Dependence of the lattice parameter a of Bi4Te3 (C2/m) on share of Bi replaced by As

Calculations with PBEsol in VASP 6.6.1 are used to locate the share of Bi replaced by As at which the lattice parameter a of Bi4Te3 (C2/m) equals 7.4530 Å to within 0.0400 Å. Runs are available only at 0, 37.5, 62.5, 75 and 100 %.

The search starts at 100 %, where the value is 6.9054 Å.

With the first run at an end of the range and its result too low, the remaining candidates lie on one side. 62.5 % is run next and gives 7.1840 Å.

A straight line through the last two runs reaches the target at about 26 %. The nearest available setting, 37.5 %, gives 7.4302 Å.

This meets the target of 7.4530 Å within the allowed deviation. No further runs are needed.